## Which of the crystals of space group R-3m comes closest to the target elastic constant C12

Which of 9 crystals of space group R-3m has an elastic constant C12 of 18.1 GPa, within 0.4 GPa? To answer this, we calculated the elastic constant C12 of the candidates one at a time, with rVV10 in the unnamed plane-wave code.

The mean nearest-neighbour distance of each candidate is known from earlier calculations and is listed in the table below.

| candidate | mean nearest-neighbour distance (Å) |
|---|---|
| SnI2 | 3.2336 |
| Sc2SnTe4 | 2.9870 |
| Ge4Te3Se | 2.7129 |
| Sn3TeSe8 | 2.7932 |
| Sc2PbTe4 | 2.9972 |
| As2Te2Se | 2.8666 |
| La2SeCl2F2 | 2.7139 |
| GeSb2Te4 | 3.0535 |
| Sc2GeTe4 | 2.9333 |

For crystals of space group R-3m, previous results indicate that the elastic constant C12 tends to be lower where the mean nearest-neighbour distance is larger, and the choice of the next candidate followed this trend.

The search opened with La2SeCl2F2, which gave 61.6 GPa. With the value above the target, we moved to SnI2, whose mean nearest-neighbour distance of 3.2336 Å is larger, and found 12.3 GPa. The result was too low. We therefore chose a candidate with a smaller mean nearest-neighbour distance, GeSb2Te4 with 3.0535 Å, and obtained 18.3 GPa. That matches the target of 18.1 GPa, and the search was complete.